The band gap of crystals of space group R3: a targeted search

The question addressed here is which of 12 crystals of space group R3 reaches a band gap of 2.2 eV, allowing a deviation of 0.2 eV. Candidates were calculated singly with r2SCAN+rVV10 in the unnamed plane-wave code.

The following table lists the mean nearest-neighbour distance of each candidate, taken from earlier calculations.

| candidate | mean nearest-neighbour distance (Å) |
|---|---|
| YAl3O6 | 1.900 |
| AlGa5P6 | 2.354 |
| LaAl2GaO6 | 1.953 |
| PbSb2O6 | 2.039 |
| Cr2SiGeS6 | 2.239 |
| Lu4ScAl2GaO12 | 1.994 |
| TiZn2GeO6 | 1.895 |
| Li2BiSbO6 | 2.020 |
| MgZnSn2O6 | 2.028 |
| Cr2SiGeTe6 | 2.552 |
| Co3PtSi4 | 2.335 |
| HfTiZn2O6 | 1.952 |

Within crystals of space group R3, the mean nearest-neighbour distance and the band gap have mostly moved in opposite directions in earlier results, those with a larger mean nearest-neighbour distance having a smaller band gap. The next candidate is chosen accordingly.

1. The value obtained for TiZn2GeO6, the starting candidate, is 3.0 eV.
2. To lower the result, a candidate with a larger mean nearest-neighbour distance is needed. Lu4ScAl2GaO12, at 1.994 Å, gives 4.3 eV.
3. Against the rule of thumb, Lu4ScAl2GaO12 takes the result further from the target. This indicates that the mean nearest-neighbour distance does not account for everything, and the search is continued. The next candidate is Cr2SiGeS6, selected for its larger mean nearest-neighbour distance of 2.239 Å, since the previous value was too high. Its result is 1.3 eV.
4. The next candidate is PbSb2O6, selected for its smaller mean nearest-neighbour distance of 2.039 Å, since the previous value was too low. Its result is 1.7 eV.
5. The value lies below the target. Li2BiSbO6, whose mean nearest-neighbour distance is smaller at 2.020 Å, is therefore calculated next and gives 2.3 eV.

This crystal meets the target within the tolerance and is the one sought.